**Searching among crystals of three elements for a wanted minimum direct gap**

Among 11 crystals of three elements, one with a minimum direct gap of 3.005 eV is wanted. Results within 0.090 eV count as a match. The minimum direct gap comes from vdW-DF calculations in SIESTA, done for one candidate after another. The atomic positions and cells were relaxed with rev-vdW-DF2 beforehand.

The table below shows the known mean atomic mass of each candidate.

| candidate | structure | mean atomic mass (u) |
|---|---|---|
| GeSn3O4 | Cm | 61.59 |
| Ge3SnTe4 | Pm | 105.88 |
| MnPS3 | C2/m | 36.42 |
| Mg3GeO4 | Cm | 26.19 |
| Cr3WO12 | Pm | 33.24 |
| Sc2Ge2Te5 | P-3m1 | 97.02 |
| AlB2N3 | Cmcm | 15.10 |
| Li4NCl | P-6m2 | 12.87 |
| Zn3GeO4 | R3m | 41.60 |
| AlB3N4 | Pmm2 | 14.43 |
| Ge2SeS | Pmc2_1 | 64.07 |

We use a trend to guide the search. For crystals of three elements, earlier results link a higher mean atomic mass to a smaller minimum direct gap in most cases. For the first run, I chose Sc2Ge2Te5. Its calculated minimum direct gap is 0.739 eV. The result falls short of the target. The next crystal needs a lower mean atomic mass. AlB2N3 fits this with 15.10 u. Its result is 3.058 eV. The result lies within the tolerance. This crystal is the answer, found after two runs.